One candidate at a time, PW91 calculations in FLEUR give the density of states near the Fermi level of 13 crystals of space group P-4m2, until one reaches 1.27 states/eV per atom within 0.04 states/eV per atom. The crystal structures were relaxed beforehand with a different method, PBEsol.

Already known for every candidate is the mean atomic mass, listed here:

```
candidate   mean atomic mass (u)
LuMgIn3Tl3                   145
Ca2Ge3Pb3                    115
La2ZnNiSb4                   111
NiPd2RuGe2                    86
Hf2CuAuSi4                    91
LuMgGa3In3                    94
MnAl2FeSn2                    67
KNbCuN2                       45
FeCo3Ni3Pd                    64
Ca2Si3Pb3                     98
Ca2Ga3Pb3                    114
Co3Ni3Ru2                     69
Co3Ni3Cu2                     60
```

The choice of candidate follows a trend from earlier results for crystals of space group P-4m2: where the mean atomic mass is higher, the density of states near the Fermi level is mostly lower. Calculation of NiPd2RuGe2 comes first and gives 0.76 states/eV per atom. Since the value is below the target, a crystal with a lower mean atomic mass is chosen next. This is Co3Ni3Cu2, at 60 u, and it gives 1.27 states/eV per atom. This crystal meets the target of 1.27 states/eV per atom, found after two runs.